## SrCuSb (P6_3/mmc): strain along [0001] under uniaxial stress required for a given density

Task: find the strain along [0001] under uniaxial stress at which the density of SrCuSb (P6_3/mmc) reaches 5.639 g/cm³, within 0.008 g/cm³. Calculations use PBE in VASP. Calculations are restricted to the settings -2, -1, 0, +1 and +2 %.

At +2 %, the first calculation yields 5.603 g/cm³. Status: the value is too low. It is known that stretching a crystal usually lowers its density. Setting +1 % lies on the side this indicates, and its result is 5.639 g/cm³. This is within tolerance of the target, and the search ends.